This search looks for the pressure that brings the density of CoPtO2 (R-3m) to 11.96 g/cm³ within 0.03 g/cm³. All runs use PBEsol in VASP. Runs are possible at 0, 5, 10 and 15 GPa only, so the answer has to be one of these settings.

The search begins at 15 GPa, with a result of 12.38 g/cm³. With the value too high, the choice of the next setting follows from the fact that pressure raises the density. It is 5 GPa, with a result of 11.98 g/cm³. With this value inside the tolerance, the search stops after two runs.